## Crystals of three elements: search for a given minimum direct gap

The question was which of 14 crystals of three elements has a minimum direct gap of 5.3 eV, within 0.2 eV. We calculated the minimum direct gap for one candidate at a time with r2SCAN+D3(BJ) in GPAW 26.7.0. All calculations started from structures that had been relaxed with r2SCAN. Each candidate's mean atomic mass was available before the search:

```
candidate          mean atomic mass (u)
KIO3 (R3m)                         42.8
In5As3P2 (Imm2)                    86.1
B6AsP5 (Cm)                        24.6
CdGeN2 (I-42d)                     53.3
Si3GeO8 (P3)                       23.7
LiAsSe2 (C2/m)                     60.0
AlBN2 (Pmc2_1)                     16.5
AlAuS2 (I-42d)                     72.0
Na2SiO3 (Cmc2_1)                   20.3
CsNa2Bi (Heusler)                  97.0
In2AsP (R3m)                       83.9
InCuO2 (R-3m)                      52.6
AlGa2Sb3 (P3m1)                    88.6
Al2CO (P-4m2)                      20.5
```

For crystals of three elements, earlier results indicated that the minimum direct gap is mostly smaller where the mean atomic mass is higher. The choice was guided by this.

For CsNa2Bi, the first candidate, the result was 0.7 eV. The value was below the target. We moved to a lower mean atomic mass and took B6AsP5 (24.6 u), which gave 1.4 eV. This was too low, so a crystal with a lower mean atomic mass came next: AlBN2, whose mean atomic mass is 16.5 u. It gave 5.3 eV. This crystal met 5.3 eV, which ended the search after three runs.